# Tuning the mean nearest-neighbour distance of HfCo2PdSi4 (Pm) through the biaxial strain in the (010) plane

The mean nearest-neighbour distance of HfCo2PdSi4 (Pm) should come to 2.370 Å, within 0.001 Å. Runs with SevenNet-0 in SevenNet search for the biaxial strain in the (010) plane that gives it. We can run at -2.25, -1.5, -0.75 and 0 % only.

The search starts at 0 %, which gives 2.377 Å. Stretching a crystal usually moves its atoms apart. With the current value too high, the next setting is -0.75 %, which yields 2.374 Å.

From the last two runs, a straight line points to about -1.75 %. Running at the nearest setting, -1.5 %, gives 2.370 Å. The result is within tolerance, which ends the search after three runs.